We seek a crystal among 11 crystals of space group P-4m2 with an estimated Vickers hardness of 6.47 GPa, within 0.20 GPa. The estimated Vickers hardness is computed for one candidate at a time. The calculations use PET-OMAD-S in UPET 0.3.1. Earlier calculations give the bulk modulus of each candidate. The table lists these values.

| candidate | bulk modulus (GPa) |
|---|---|
| GaIn3As2P2 | 61.77 |
| GaAlP2 | 80.56 |
| SiGe3 | 70.04 |
| Al4AsP3 | 78.87 |
| In2AsP | 59.03 |
| SiGe2Sn | 59.79 |
| Al3InP4 | 77.80 |
| GaInAsP | 64.11 |
| AlBAs2 | 90.91 |
| GeSiC2 | 195.29 |
| GaBAs2 | 92.39 |

We limit the rule to crystals of space group P-4m2. For these, earlier results show that a higher bulk modulus mostly means a higher estimated Vickers hardness. The next candidate is chosen accordingly.

SiGe2Sn is calculated first. Its estimated Vickers hardness is 4.29 GPa. The result lies below the target. So we move to a higher bulk modulus. Al4AsP3, with 78.87 GPa, gives 6.17 GPa. The linear estimate from the last two results is a bulk modulus of about 81.91 GPa. The closest remaining candidate is GaAlP2, with 80.56 GPa. Its result is 6.60 GPa. This crystal fits. The search is complete after three runs.